Tuning the minimum direct gap of Li2Se (antifluorite) through the biaxial strain in the (110) plane

Our aim is to find the biaxial strain in the (110) plane at which Li2Se (antifluorite) has a minimum direct gap of 3.310 eV, within 0.010 eV. To this end we carry out a series of PBE calculations in VASP. The calculations, however, can be carried out only at 0, +0.5, +1 and +1.5 %, so any answer has to come from among these settings.

The first run, at +0.5 %, gives 3.338 eV. Since the result is too high and one point does not reveal the direction, we try +1.5 % next and obtain 3.233 eV. By a linear estimate from the last two runs, the target should lie at about +0.77 %. The run at +1 %, the nearest setting available, gives 3.286 eV. No available setting meets the target of 3.310 eV. It lies between the results for +0.5 % and +1 %, which are neighbours, but both miss the tolerance. Of these, +1 % comes closest with 3.286 eV, and linear interpolation places the target at about +0.77 %.